Selection by mean nearest-neighbour distance from crystals that contain vanadium

Among 15 crystals that contain vanadium, which one has a mean nearest-neighbour distance of 2.7638 Å to within 0.0300 Å? I find out by calculating candidates one by one with LDA, in VASP 6.6.1. I list the candidates with their mean atomic mass, which is known in advance.

```json
[
  {"candidate": "V4ZnCdO8", "structure": "F-43m", "mean atomic mass (u)": 36},
  {"candidate": "TiVCrN3", "structure": "P3m1", "mean atomic mass (u)": 32},
  {"candidate": "HfTiVN3", "structure": "P3m1", "mean atomic mass (u)": 53},
  {"candidate": "HfTaV2S8", "structure": "P2/m", "mean atomic mass (u)": 60},
  {"candidate": "VCrO4", "structure": "Cmmm", "mean atomic mass (u)": 28},
  {"candidate": "V4BeCdO8", "structure": "F-43m", "mean atomic mass (u)": 32},
  {"candidate": "TaVO5", "structure": "I4mm", "mean atomic mass (u)": 45},
  {"candidate": "VSbC2", "structure": "P6_3mc", "mean atomic mass (u)": 49},
  {"candidate": "VMo3N4", "structure": "P-3m1", "mean atomic mass (u)": 49},
  {"candidate": "VNiSi", "structure": "half-Heusler", "mean atomic mass (u)": 46},
  {"candidate": "VRh3", "structure": "Cu3Au type", "mean atomic mass (u)": 90},
  {"candidate": "VWN", "structure": "Cm", "mean atomic mass (u)": 83},
  {"candidate": "TiVN2", "structure": "Pmm2", "mean atomic mass (u)": 32},
  {"candidate": "HfTi2VO8", "structure": "Cmmm", "mean atomic mass (u)": 38},
  {"candidate": "VSb2", "structure": "I4/mcm", "mean atomic mass (u)": 98}
]
```

The choice is guided by a trend seen earlier for crystals that contain vanadium. Where the mean atomic mass is higher, the mean nearest-neighbour distance is mostly larger as well.

1. TiVCrN3 comes first and gives 2.0278 Å.
2. Since the result lies below the target, I choose a candidate with a higher mean atomic mass. It is VRh3 (90 u), and the result is 2.6380 Å.
3. The result stays under the target, so the next candidate should have a higher mean atomic mass. For VSb2, with 98 u, I get 2.7806 Å.

This is the crystal I was looking for.